**The width of the top valence band of Cu3N (Pm-3m) as a function of isotropic strain**

Using PBE in the unnamed plane-wave code, we search for the isotropic strain that gives Cu3N (Pm-3m) a width of the top valence band of 1.54 eV, within a tolerance of 0.01 eV. Calculations can be done at 0, +0.6, +1.2, +1.8, +2.4 and +3 % and at no other settings.

We start at +2.4 % and get 1.58 eV. Too high so far. A second run at +1.8 %, to learn the direction, gives 1.62 eV.

From a linear estimate, the target should lie near +3.00 %. The closest setting available is +3 %, giving 1.54 eV. That meets the target, so we stop after three runs.